We determine the share of As replaced by P at which the mean nearest-neighbour distance of BAs (wurtzite) reaches 1.99 Å within 0.01 Å, using r2SCAN calculations in the unnamed code. Runs are available at 0, 25, 50, 75 and 100 % and at no intermediate values.

A first calculation at 100 % returns 1.96 Å.

With the first run at an extreme setting falling short of the target, the search continues only toward the remaining side. At 50 %, the value is 1.99 Å.

This value is within the tolerance, and the search stops here after two runs.